Which of 12 crystals that contain silicon has a maximum zone-centre phonon frequency without LO shift of 483.6 cm⁻¹, within 20.0 cm⁻¹? We calculate the maximum zone-centre phonon frequency without LO shift for one candidate at a time with PET-OMAD-S+D3(BJ) in UPET 0.3.1. Previous calculations provide the mean nearest-neighbour distance of each candidate. The table lists them.

```
candidate   structure  mean nearest-neighbour distance (Å)
CdSiP2          I-42d                               2.3051
TiSi3C4          P3m1                               1.8881
ZrSi7C8            Pm                               1.8848
ZnSiN2            R3m                               1.7717
SiC            P6_3mc                               1.8745
Zn2SiGeSb4        I-4                               2.5744
Mg2SiSe4       spinel                               2.3945
TiSi3C4           R3m                               1.8896
Si5PbC6          P31m                               1.9011
Si7PbC8            Pm                               1.8892
HfSi3C4           R3m                               1.9086
Si2SnC3          P3m1                               1.9094
```

Earlier results for crystals that contain silicon show that those with a larger mean nearest-neighbour distance mostly have a lower maximum zone-centre phonon frequency without LO shift. This guides the choice of the next candidate. First we calculate Mg2SiSe4: the maximum zone-centre phonon frequency without LO shift is 406.2 cm⁻¹. Since the value is below the target, the next choice is CdSiP2, whose mean nearest-neighbour distance is smaller at 2.3051 Å. The result is 492.9 cm⁻¹. This crystal is the one that was looked for, and the search ends.